For BN (single layer) we are looking for the share of B replaced by Al that gives a band gap of 5.1 eV, with a tolerance of 0.1 eV. The calculations use HSE06@PBE in GPAW. We took the structures as relaxed with PBEsol and did not relax them again. The list of possible settings is short: 0, 25, 50, 75 and 100 %. Nothing outside that list can be run.

First we try 100 %. The result is 4.1 eV. Since the first run sat at one end of the range and its value was already too low, there is only one direction left to go. So we move to 75 %, which gives 4.2 eV.

The last step helped but didn't go far enough. At 50 %, further along, we get 4.6 eV. A straight line through the two most recent points crosses the target at about 19 %. Running at the nearest setting, 25 %, gives 5.1 eV. That falls within the tolerance, so we are done.